This search covered 11 crystals of three elements and sought a minimum direct gap of 1.64 eV, within 0.10 eV. Each candidate was calculated individually with G0W0@PBE using VASP. The crystal structures had been relaxed with r2SCAN before these calculations. The table below gives the known mean atomic mass of each candidate.

```
candidate     structure  mean atomic mass (u)
Ga3Sb2P            Imm2                 80.61
TiGe3O8            P2/m                 32.81
SnSiO4           P2_1/c                 35.13
BPO4                I-4                 17.63
ScAlN2             R-3m                 24.99
ZrSeO      half-Heusler                 62.06
MgZrS3               Cm                 42.34
Rb2PbCl6          Fm-3m                 65.65
KAuSe              Cmcm                105.01
Ca3SiSe            P3m1                 45.46
Ge3SnO8            C2/m                 38.72
```

The selection relied on a trend observed earlier for crystals of three elements: where the mean atomic mass was higher, the minimum direct gap was mostly smaller.

1. First, 3.20 eV was obtained for TiGe3O8.
2. As the result was too high, Ca3SiSe followed, with a higher mean atomic mass of 45.46 u. It gave 1.66 eV.

The search among crystals ended here, as this candidate matched the target within the tolerance.